Screening crystals that contain selenium for a target band gap

Runs with PBE+D3 in VASP are made on 11 crystals that contain selenium, one candidate at a time, to find one with a band gap of 0.969 eV to within 0.200 eV. These runs used structures relaxed previously with r2SCAN. Each candidate's mean atomic mass is already on hand and is given in the table below.

```
candidate,structure,mean atomic mass (u)
Cd6TeSe2S3,Cm,88.02
Li2SeO4,P2_1/c,22.41
ZnHgSe2,P3m1,105.98
Cu2GeSe3,Imm2,72.77
Cd3SeS2,Cm,80.05
K2SeBr6,Fm-3m,70.73
Rb2Se,antifluorite,83.30
ZnCd2Se2S,I-4m2,80.03
GaCuSe2,I-42d,72.80
Cd6Te3Se2S,Cm,103.94
Li4SeSO8,P-1,19.06
```

Previous results suggest that, for crystals that contain selenium, the band gap is mostly smaller where the mean atomic mass is higher. Candidates are picked with this in mind.

The first candidate is Li4SeSO8, and its band gap comes out as 4.585 eV.

Since that is too high, Cd3SeS2 is run next for its higher mean atomic mass (80.05 u). It gives 0.867 eV.

This is the crystal we were looking for, so the search stops here.